# Finding the strain along [111] under uniaxial stress that gives LiZnP (half-Heusler) a prescribed volume per atom

Calculations with PET-OMAD-S in UPET are used to determine the strain along [111] under uniaxial stress at which the volume per atom of LiZnP (half-Heusler) equals 15.12 Å³, within 0.01 Å³. It is assumed that runs are possible at -2.25, -1.5, -0.75 and 0 % and at no other settings.

First, the calculation is carried out at 0 %. The result is 15.20 Å³. It is known that stretching a crystal usually gives it more volume. With the current value too high, the setting is therefore moved to -0.75 %, and 15.12 Å³ is obtained. The target of 15.12 Å³ is thus met within the tolerance, and the search is complete after two runs.